Among 9 crystals that contain copper, I looked for one with an elastic constant C13 of 28.0 GPa within 3.0 GPa, calculating the elastic constant C13 with PET-OMAD-S in UPET 0.3.1 for one candidate at a time.

Table 1 lists the formation energy of each candidate, taken from earlier calculations.

```
candidate,formation energy (eV/atom)
AlCu2Ag (R3m),-0.095
Al2Cu (I4/mcm),-0.170
CuBSe2 (P3m1),0.070
CdCu2SiSe4 (I-4),-0.349
Li2CuS2 (P-4m2),-0.825
MgCu2GeSe4 (I-4),-0.460
Cu5Pt3 (R-3m),-0.135
CuRu (WC type),0.317
GaCuS2 (I-42d),-0.617
```

Within crystals that contain copper, earlier calculations show that the elastic constant C13 mostly rises together with the formation energy, such that a higher formation energy means a higher elastic constant C13. The search followed this trend.

I began with MgCu2GeSe4 and found an elastic constant C13 of 52.8 GPa.

The result lies above the target, which calls for a lower formation energy. I took GaCuS2, at -0.617 eV/atom, and its calculation gave 70.0 GPa.

The calculation for GaCuS2 departs from the rule of thumb, moving away from the target. Other factors besides the formation energy evidently play a role. I proceeded with the search. Since the result is above the target, the next candidate was Li2CuS2, with a lower formation energy of -0.825 eV/atom. This gave 29.7 GPa.

This crystal is therefore the one I was looking for.